## A worked search through crystals of space group Pmm2 for a given formation energy

The question is which of 11 crystals of space group Pmm2 has a formation energy of -3.09 eV/atom, within 0.10 eV/atom. It is answered by calculating the formation energy of the candidates one by one, with MACE-MPA-0 in MACE 0.3.16. The mean nearest-neighbour distance of each candidate is known from earlier calculations and is listed in the following table.

```
candidate     mean nearest-neighbour distance (Å)
CoNi6Pt                                      2.49
Hf3GeO8                                      1.96
ZnCdSnO3                                     2.05
Ga4As3P                                      2.43
CrW2MoC4                                     2.14
ZrHf2CrN4                                    2.19
Al2InBSb2As2                                 2.41
Al2Cd3Pt3                                    2.60
Co6NiRh                                      2.47
MnFe2Co4Ni5                                  2.50
Na2TaNbO6                                    2.06
```

In earlier results for crystals of space group Pmm2, crystals with a larger mean nearest-neighbour distance mostly showed a higher formation energy. Candidates are therefore picked with this trend in mind.

The search is started with CoNi6Pt. Its formation energy comes out as -0.01 eV/atom. A smaller mean nearest-neighbour distance should bring the value down, so Hf3GeO8 is chosen, with 1.96 Å. Its result is -3.12 eV/atom. With this crystal the target is reached, so no further candidates need to be calculated.